We want to know at which biaxial strain in the (001) plane the mean nearest-neighbour distance of Si3Ge (P-4m2) comes to 2.3514 Å, allowing 0.0020 Å either way. PBEsol calculations in CP2K will tell us. The available runs cover -4.5, -3, -1.5 and 0 %, and no other settings.

The first run, at 0 %, gives 2.3803 Å. We move to -3 %, since the value so far is too high and stretching a crystal usually moves its atoms apart. This run gives 2.3508 Å. The result is within the tolerance, and the search is finished after two runs. For exactly 2.3514 Å, interpolating between the runs gives a setting of about -2.94 %.